The aim of this search is the thickness of a film with (110) faces that brings the density of states near the Fermi level of Al2CoRu (Heusler) to 0.986 states/eV per atom within 0.040 states/eV per atom. All runs use PBE in the unnamed plane-wave code. For this question I am limited to the settings 4.2, 6.2, 8.3 and 10.4 Å, and I cannot place runs between them.

My first calculation was at 4.2 Å. The result is 1.604 states/eV per atom. Since the first value, taken at one end of the available settings, was too high, the remaining candidates all lie on a single side. Next comes 6.2 Å, and it gives 1.012 states/eV per atom. This result lies within the tolerance, and I ended the search at this point.